Among 11 crystals of space group Cm that contain phosphorus, one is to be found whose formation energy equals −0.71 eV/atom within a tolerance of 0.03 eV/atom. The candidates are calculated one after another, with r2SCAN+D3(BJ) in the unnamed code.

The mean atomic mass of each candidate is already known and is listed below.

| candidate | mean atomic mass (u) |
|---|---|
| AlGaIn4P6 | 62 |
| In4AsP3 | 78 |
| Al4AsP3 | 34 |
| Ga4AsP3 | 56 |
| AsP3Te6 | 93 |
| GaInAsP | 73 |
| AlGa2In3P6 | 58 |
| GaBP2 | 36 |
| As3PTe6 | 102 |
| Nb2As3P | 74 |
| AsPN2F4 | 26 |

Earlier results for crystals of space group Cm that contain phosphorus show a tendency for a higher mean atomic mass to go with a higher formation energy, and this tendency guides the search.

For GaBP2, taken first, the formation energy comes out as −0.37 eV/atom.

As the result is too high, AsPN2F4 is taken next, its mean atomic mass of 26 u being lower. The calculation gives −1.51 eV/atom.

If the last two results are joined by a straight line, the target corresponds to a mean atomic mass of roughly 33 u. Among those not yet calculated, Al4AsP3 (34 u) is nearest, and the result is −0.69 eV/atom.

This crystal is therefore the one sought, and the search is ended.